In this exercise, we look for the biaxial strain in the (0001) plane at which WC (WC type) has a density of 15.033 g/cm³, to within 0.060 g/cm³. The calculations use PBE in VASP 6.6.1. In this exercise, calculations are limited to -1.5, 0, +1.5 and +3 %.

Starting at 0 %, we obtain 15.410 g/cm³. At this point the result is too high, and stretching a crystal usually lowers its density. The search therefore continues with +3 %, which yields 14.675 g/cm³. A linear estimate based on the last two runs points to about +1.5 %. We take the nearest available setting, +1.5 %, which gives 15.036 g/cm³. The result is within the tolerance, and the search is finished after three runs.